Target for Fe3CoB4 (Pm): a density of 7.137 g/cm³, within 0.006 g/cm³. I change the strain along [001] under uniaxial stress and calculate each setting with PET-OMat-S in UPET. For this, I am restricted to runs at -2, -1, 0, +1 and +2 %.

Run 1 at -1 %: 7.108 g/cm³. Result is too low. From physics, stretching a crystal usually lowers its density. Next I ran -2 %, and it gave 7.137 g/cm³. That matches 7.137 g/cm³ within tolerance. Done.